Our task concerns TaWSe3S (P3m1). We look for the biaxial strain in the (11-20) plane at which its density is 8.73 g/cm³, within 0.02 g/cm³. The calculations use rev-vdW-DF2 and run in CP2K. Only the following settings can be chosen for a run: -3.6, -2.4, -1.2 and 0 %.

At 0 %, the first calculation yields 8.41 g/cm³.

The current value is too low. Here the physics helps, since stretching a crystal usually lowers its density. The next setting is therefore -1.2 %. It gives 8.57 g/cm³.

The last two runs define a straight line. That line hits the target near -2.4 %. We run at -2.4 %, the nearest setting, and obtain 8.73 g/cm³.

That is what we wanted. The target of 8.73 g/cm³ is reached within the tolerance, and the search ends after three runs.